We want the pressure at which AlB3N4 (Imm2) has a lattice parameter b of 12.088 Å, to within 0.070 Å. To find it we run r2SCAN+D3(BJ)-ATM in the unnamed plane-wave code at several settings. Calculations can be done at 0, 2, 4 and 6 GPa, and at no other setting.

A first calculation at 0 GPa yields 13.549 Å.

The value so far is too high. Since pressure usually shortens the lattice parameters, the next setting to try is 4 GPa, which gives 12.424 Å.

Fitting a straight line to the last two runs gives an estimate of about 5.2 GPa. We take 6 GPa, as close as we can get, and obtain 12.100 Å.

This is close enough to the target of 12.088 Å, and the search stops after three runs.

Below is the full list of runs, in the same order as they were made.

```
pressure (GPa)	b (Å)
0	13.549
4	12.424
6	12.100
```